Which of 11 crystals that contain selenium has a band gap of 1.0 eV, within 0.1 eV? The band gap is calculated with G0W0@PBE in VASP 6.6.1, one candidate at a time. Relaxation of the structures was done separately, with PBEsol. Known values of mean atomic mass for the candidates:

```
candidate	structure	mean atomic mass (u)
Sr2PtSeO6	C2/m	54.5
LiTaSe2	P6_3/mmc	86.5
OsTeSe	Pmn2_1	132.3
ZnCdTeSe	Pmm2	96.1
Al2Se3	R3	58.2
Pb3SeS2	P-3m1	127.4
ZnCd2Te2Se	P3m1	104.1
BaLi2Se2	I4/mmm	61.8
RbLiSe	P4/nmm	57.1
Mg3HgSe4	P-43m	73.7
In2HgSe4	I-4	106.6
```

For crystals that contain selenium, earlier results link a higher mean atomic mass to lower values of band gap in most cases, which guides the choice of candidate. The first result, for Pb3SeS2, is 0.6 eV. That is too low, so a crystal with a lower mean atomic mass comes next: ZnCd2Te2Se, with 104.1 u. It gives 1.0 eV. This is the crystal that was looked for, and the search ends.